Problem: at which biaxial strain in the (0001) plane does the elastic constant C33 of GeC (R-3m) reach 449.0 GPa, within 3.0 GPa? I answer this with PBEsol calculations in Quantum ESPRESSO. Only the following settings can be computed: -2.4, -1.2, 0, +1.2 and +2.4 %.

The first run, at 0 %, gives 419.4 GPa. The value is below the target. To learn which direction raises it, I run a second point at +2.4 % and get 386.6 GPa. I draw a straight line through the last two results. It meets the target near -2.2 %, so I run at -2.4 %, the closest setting, and get 450.6 GPa. I am now within the tolerance of the target and stop after three runs.